Problem: for ScGa3N4 (P-6m2), which pressure brings the change in volume per atom to -1.627 % within 0.100 %? Each trial is an LDA calculation in SIESTA. The available settings are limited to 1.5, 3, 4.5 and 6 GPa.

A first run at 4.5 GPa yields -2.318 %. This is too low, and one run cannot show which way to go, so a second run is made at 1.5 GPa. It gives -0.814 %.

The last two runs, joined by a straight line, meet the target at about 3.1 GPa. At 3 GPa, the nearest setting, the result is -1.594 %. Close enough to -1.627 %, within the tolerance. Done.